## Which biaxial strain in the (001) plane gives CrFeB8 (P2/m) the wanted volume per atom

Finding the biaxial strain in the (001) plane at which the volume per atom of CrFeB8 (P2/m) is 7.185 Å³, within 0.030 Å³, took several PBEsol calculations in GPAW 26.7.0, which I describe below. The settings open to us are -2.4, -1.2, 0, +1.2 and +2.4 %, and no other values can be run.

The first setting was −2.4 %, with a result of 6.875 Å³.

The value so far was too low, and since stretching a crystal usually gives it more volume, the next setting had to lie on the side that corrects this. I chose 0 %, which gave 7.168 Å³.

Since this lies within the tolerance, the search was complete after two runs.